Crystals of space group P-1: screening by mean nearest-neighbour distance

The aim is to find which of 12 crystals of space group P-1 has a mean nearest-neighbour distance of 2.723 Å, within 0.040 Å. The mean nearest-neighbour distance is calculated for one candidate at a time with PBE+D3(BJ) in the unnamed plane-wave code.

Known values of the mean atomic mass for all candidates are given in the table.

| candidate | mean atomic mass (u) |
|---|---|
| SbI3Cl8 | 65.51 |
| Sb2As2Te3SeS2 | 91.93 |
| Cd3Br2Cl4 | 70.98 |
| CuC2S2N2 | 25.67 |
| SbI3F8 | 54.54 |
| V2O5 | 25.98 |
| Sb4As4Te6Se5S | 98.96 |
| Mg2ZnCdCl8 | 42.50 |
| Sn3Se2S4 | 71.37 |
| ZrPtS4 | 69.09 |
| NbSeS | 67.98 |
| ZnSn3O4 | 60.69 |

In selecting candidates, use was made of the observation that crystals of space group P-1 with a higher mean atomic mass mostly have a larger mean nearest-neighbour distance, according to earlier results.

1. The search begins with SbI3Cl8, which gives 2.448 Å.
2. To raise the result, a candidate with a higher mean atomic mass is selected: Sn3Se2S4 (71.37 u), giving 2.609 Å.
3. The value falls short of the target. The next candidate therefore has a higher mean atomic mass: Sb2As2Te3SeS2, at 91.93 u, which gives 2.637 Å.
4. The result lies below the target, so Sb4As4Te6Se5S, whose mean atomic mass is higher at 98.96 u, is calculated next. It yields 2.750 Å.

This crystal is therefore the one sought.